### Which of the crystals of space group I4/mcm that contain oxygen has the wanted effective electron mass

Which of 10 crystals of space group I4/mcm that contain oxygen reaches an effective electron mass of 0.27 mₑ, within 0.02 mₑ? PBE calculations in Quantum ESPRESSO test one candidate at a time.

Earlier calculations already provide the band gaps of the candidates, shown here:

\begin{tabular}{lr}
\hline
candidate & band gap (eV) \\
\hline
SrZrO3 & 3.669 \\
Ba4NaSb3O & 0.628 \\
AlInO3 & 0.781 \\
GaBiO3 & 1.333 \\
LaAlO3 & 3.562 \\
ScAlO3 & 2.786 \\
BaZrO3 & 3.174 \\
Ba3HfO5 & 2.692 \\
MgGeO3 & 2.234 \\
YAlO3 & 3.721 \\
\hline
\end{tabular}

Since a larger band gap has mostly meant a larger effective electron mass for crystals of space group I4/mcm that contain oxygen in earlier results, the next candidate is picked by its band gap. The first candidate, BaZrO3, gives 0.51 mₑ. This is too high. The next candidate should have a smaller band gap. MgGeO3, at 2.234 eV, gives 0.30 mₑ. To come down, the next choice is GaBiO3, whose band gap of 1.333 eV is smaller. It gives 0.26 mₑ. This crystal is the one the search was looking for.